Calculations with PBE+D3(BJ) in GPAW were used to find the strain along [100] under uniaxial stress at which ReMo3S8 (Pmm2) attains a density of 5.948 g/cm³, within 0.010 g/cm³. Runs are restricted to the settings -3, -1.5, 0, +1.5 and +3 %.

At 0 %, the first calculation yielded 5.905 g/cm³. The result up to this point was too low. This, together with the fact that stretching a crystal usually lowers its density, led to -3 % being calculated next, and 6.007 g/cm³ was obtained. A straight line through the last two runs reaches the target at about -1.3 %. The nearest available setting, -1.5 %, gave 5.955 g/cm³. As this falls within the tolerance, no further settings were examined.